**The density of NaSrIn3P4 (P-43m) as a function of biaxial strain in the (001) plane**

For NaSrIn3P4 (P-43m), we seek the biaxial strain in the (001) plane at which the density equals 3.672 g/cm³ within 0.007 g/cm³, using PBE calculations in VASP 6.6.1. For reference, the available settings are 0, +1, +2 and +3 %, and no others.

At +2 %, the first calculation yields 3.689 g/cm³.

The current value is too high. From physics, stretching a crystal usually lowers its density, so the search steps to +3 %. This gives 3.654 g/cm³.

No setting meets the target of 3.672 g/cm³. The neighbouring settings +2 % and +3 % give results on either side of it, and both fall outside the tolerance. Of these, +2 % comes closest at 3.689 g/cm³. Interpolating linearly, the target would be reached at about +2.5 %.